Pressure as a route to a target lattice parameter c in SnP3 (R-3m)

For SnP3 (R-3m), we seek the pressure at which the lattice parameter c comes to 10.1495 Å within 0.0600 Å, using PBE calculations in the unnamed plane-wave code. Calculations are available only at 0, 2, 4 and 8 GPa, so the answer must be chosen from these settings.

The search begins at 0 GPa with a value of 10.7713 Å.

Because pressure usually shortens the lattice parameters, a value that is too high calls for a move to 2 GPa. That setting gives 10.4309 Å.

A linear estimate places the target at about 3.7 GPa. At 4 GPa, the nearest available setting, the result is 10.1138 Å.

With this result inside the tolerance, the search stops.